Selecting among crystals of three elements by their maximum zone-centre phonon frequency without LO shift

Which of 13 crystals of three elements has a maximum zone-centre phonon frequency without LO shift of 205.9 cm⁻¹, within 20.0 cm⁻¹? The maximum zone-centre phonon frequency without LO shift was calculated for one candidate at a time with r2SCAN in the unnamed plane-wave code.

For every candidate, the mean atomic mass is known beforehand and given below.

| candidate | mean atomic mass (u) |
|---|---|
| GaAlN2 (R3m) | 31 |
| TaNbC2 (P-4m2) | 74 |
| YAg2P2 (I4/mmm) | 73 |
| PtWSi (half-Heusler) | 136 |
| Sn5PbSe6 (C2/m) | 106 |
| ZrHf3N4 (Pm-3m) | 85 |
| MgPb3O4 (P4/mmm) | 89 |
| NiAgSn (I4/mmm) | 95 |
| MgSnN2 (R3m) | 43 |
| SrMg2O3 (Immm) | 31 |
| MgSnN2 (P3m1) | 43 |
| Cd3Hg2Te5 (R3m) | 138 |
| ScTiN2 (R-3m) | 30 |

In earlier results for crystals of three elements, crystals with a higher mean atomic mass have mostly shown a lower maximum zone-centre phonon frequency without LO shift. This observation is used to choose among the candidates.

1. The value obtained for ScTiN2, the starting candidate, is 636.8 cm⁻¹.
2. To lower the result, a candidate with a higher mean atomic mass is needed. Sn5PbSe6, at 106 u, gives 143.6 cm⁻¹.
3. Linear estimate from the last two results: a mean atomic mass of about 96 u. The closest remaining candidate is NiAgSn, at 95 u. It gives 203.3 cm⁻¹.

Since the value is within the tolerance, this crystal is identified as the one sought, and no further candidates need to be examined.